This experiment determines, with PBE+D3(BJ) in GPAW 26.7.0, the biaxial strain in the (0001) plane at which GaInSeS (P3m1) has an effective hole mass within 0.010 mₑ of 0.179 mₑ. Only the settings -3, -1.5, 0 and +1.5 % are available for the calculations.

At 0 % the first result is 0.247 mₑ. Above target, direction unknown. Second run at −3 %: 0.417 mₑ. Drawing a straight line through the two latest results puts the target near +1.2 %, so the next run is at +1.5 %. It gives 0.185 mₑ. With this result inside the tolerance, the search is concluded.